Which of 14 crystals of four elements has a volume per atom of 33.76 Å³, within 0.60 Å³? To answer this, we calculate the volume per atom of one candidate after another with MACE-MPA-0 in MACE.

Each candidate's mean atomic mass is known already, and the table below lists it.

| candidate | structure | mean atomic mass (u) |
|---|---|---|
| Ba3Sc2HfO9 | P-3m1 | 54.96 |
| RhBiSO2 | P4mm | 75.19 |
| CdGe2SnO7 | C2 | 44.40 |
| NbVCN | Pm | 42.47 |
| Zr2Hf2CN3 | P3m1 | 74.18 |
| ZrHfSiGe | Pmmm | 92.61 |
| Sr2LaBiO6 | P4/mmm | 61.91 |
| Ca2ScTaO6 | Fm-3m | 40.21 |
| Re2WMoO12 | P4mm | 52.76 |
| In2CdTe2Se2 | C2 | 107.88 |
| Ga6Sb3AsP2 | P31m | 76.71 |
| PrMn2Ge2C | P4/mmm | 68.01 |
| LaNdB4C4 | P4/m | 37.44 |
| ZrRu2MoN2 | P4mm | 69.55 |

Since earlier results for crystals of four elements show that a higher mean atomic mass mostly accompanies a larger volume per atom, we let the mean atomic mass guide the choice.

1. Starting with Zr2Hf2CN3, we obtain 12.24 Å³.
2. Since the value is too low, the next candidate should have a higher mean atomic mass. We choose In2CdTe2Se2 (107.88 u), which gives 34.02 Å³.

The value is within the tolerance of the target, and this crystal is the one sought.